For Pb4SeS3 (Pm-3m) I wanted the biaxial strain in the (001) plane at which the volume per atom reaches 27.3 Å³, within 0.1 Å³. I searched for it with PET-OMat-S calculations in UPET. Runs can be done at -1.2, 0, +1.2 and +2.4 % and at no other setting.

The search began at +1.2 %, with a result of 28.5 Å³. The value so far is too high. Since stretching a crystal usually gives it more volume, I moved to 0 %, which gave 27.9 Å³. The last two runs put the target at about -1.2 % on a straight line. At -1.2 %, the nearest available setting, I got 27.3 Å³. Since this lies within the tolerance, no further runs were needed. The search took three runs in total.

The runs described above appear in the table below, earliest first.

| strain (%) | volume per atom (Å³) |
|---|---|
| 1.2 | 28.5 |
| 0 | 27.9 |
| -1.2 | 27.3 |